Using r2SCAN+D3(BJ) in the unnamed code, we calculate the minimum direct gap of 13 crystals that contain niobium one by one until one reaches 0.449 eV within 0.100 eV.

The known mean atomic mass of all candidates appears in the table below.

```
candidate      structure  mean atomic mass (u)
NbBr2O                C2                  67.2
NbIr2BiS8         Pmn2_1                  78.6
ScNbS4               I-4                  44.4
NbSbS4               I-4                  57.2
Nb2O5               Pmmn                  38.0
Li4TaNb2BiO12         R3                  39.8
NbInS4               I-4                  56.0
Ta3NbO10              Pm                  56.8
Nb2S5               Pmmn                  49.4
Nb2SeS3Br4            Cm                  68.1
AgNbO3             Fd-3m                  49.8
NaNbO3               R-3                  32.8
LiNbO3              R-3c                  29.6
```

The choice follows a trend in earlier results for crystals that contain niobium: a higher mean atomic mass usually comes with a smaller minimum direct gap.

The first candidate is NbBr2O, and its minimum direct gap comes out as 1.261 eV.

Since the value lies above the target, we choose a higher mean atomic mass and calculate NbIr2BiS8 (78.6 u), which gives 0.401 eV.

With this result the search finds its crystal and stops after two runs.